The task is to find the biaxial strain in the (0001) plane at which Ti4C3N (R-3m) has a density of 5.06 g/cm³, within 0.01 g/cm³. The calculations are carried out with PBE in Quantum ESPRESSO. Calculations are possible at -0.75, 0, +0.75 and +1.5 %, but not at any setting in between.

Starting at 0 %, we obtain 5.00 g/cm³. The value so far is too low. Since stretching a crystal usually lowers its density, the next setting should be -0.75 %, which gives 5.06 g/cm³. That is within the tolerance, so the search finishes after two runs.